Adjusting the pressure to set the density of TiSe2 (CdI2 type)

For TiSe2 (CdI2 type), the goal is a density of 5.51 g/cm³ within 0.03 g/cm³, and rev-vdW-DF2 calculations in VASP 6.6.1 are used to find the pressure that achieves it. Only the settings 0, 1.5, 3 and 6 GPa were available for the calculations, and any answer must be drawn from them.

We begin at 0 GPa, which yields 5.32 g/cm³.

The value so far was too low. Because pressure raises the density, the next run used 3 GPa, which gave 5.67 g/cm³.

A straight line through the last two runs reaches the target at about 1.6 GPa. The nearest available setting is 1.5 GPa, which gives 5.52 g/cm³.

The result falls within the tolerance, which ends the search after three runs.